### Finding the biaxial strain in the (0001) plane that gives Ru (hcp) a target density

For Ru (hcp), the biaxial strain in the (0001) plane is varied until the density reaches 12.994 g/cm³ within 0.030 g/cm³. Each run is a PBEsol calculation in the unnamed code. No values are stored for settings other than -3, -2, -1 and 0 %.

The first run, at -1 %, gives 12.788 g/cm³. It is known that stretching a crystal usually lowers its density. With the current value too low, the next setting is -3 %, and it gives 13.182 g/cm³. By a linear estimate from the last two runs, the target lies at about -2.0 %. Running at -2 %, the nearest available setting, gives 12.985 g/cm³. This is within the tolerance, so the search ends here.